## Progress on finding the biaxial strain in the (0001) plane that gives GaInSb2 (R3m) the wanted volume per atom

Our aim was to locate the biaxial strain in the (0001) plane at which GaInSb2 (R3m) has a volume per atom of 34.47 Å³, allowing a deviation of 0.10 Å³, and we did this through a series of PBE calculations in VASP 6.6.1. Our runs are restricted to -2.4, -1.2, 0, +1.2 and +2.4 %, which means any answer must come from among these points.

Our starting point was 0 %, where the calculation gave 33.27 Å³.

Since stretching a crystal usually gives it more volume, and the value found so far was too low, the search shifted to +2.4 %, where the result was 34.45 Å³.

That is close enough to the target of 34.47 Å³, and no further runs were needed.